Target: work function of 3.574 eV for ZrMoN2 (P-6m2), within 0.010 eV. Setting to vary: thickness of a film with (11-20) faces. Calculations with PBE in VASP. We can compute at 4.5, 6, 7.5 and 9 Å and at no other settings.

Initial setting 4.5 Å. Got 3.495 eV. The first run used the setting at one end of the range. Its value was too low. Only settings on one side are left, so 6 Å is next. It gives 3.579 eV. This is within the tolerance of the target. The search ends.